At which biaxial strain in the (0001) plane does the density of SiO2 (P3_221) reach 2.469 g/cm³, within 0.004 g/cm³? Calculations with PET-OMat-S in UPET 0.3.1 are used to answer this question. Calculations are available only at the following settings: -1, -0.5, 0, +0.5 and +1 %.

Starting at +1 % gives a value of 2.460 g/cm³.

It is well established that stretching a crystal usually lowers its density. As the current result was too low, the setting +0.5 % was the sensible next choice, and it returned 2.480 g/cm³.

Between the neighbouring settings +0.5 % and +1 %, the results straddle 2.469 g/cm³, and neither is close enough to count as a success. Of the two, +1 % comes nearer, giving 2.460 g/cm³. A linear estimate places the target at roughly +0.78 %.